The aim was to find the strain along [0001] under uniaxial stress at which the minimum direct gap of BiTeCl (P6_3mc) reached 1.78 eV, within 0.01 eV. This was determined by calculations with HSEsol in VASP 6.6.1. The crystal structures had been relaxed beforehand with r2SCAN+D3(BJ). Calculations could be carried out only at -0.75, 0, +0.75 and +1.5 %.

The first run, at 0 %, gave 1.73 eV. The result was too low, and by itself it could not show the direction to take. A run at -0.75 % followed and gave 1.69 eV.

A straight line through the last two runs reached the target at about +0.94 %. The nearest available setting, +0.75 %, gave 1.78 eV. This lay within the tolerance, and no further settings were tried.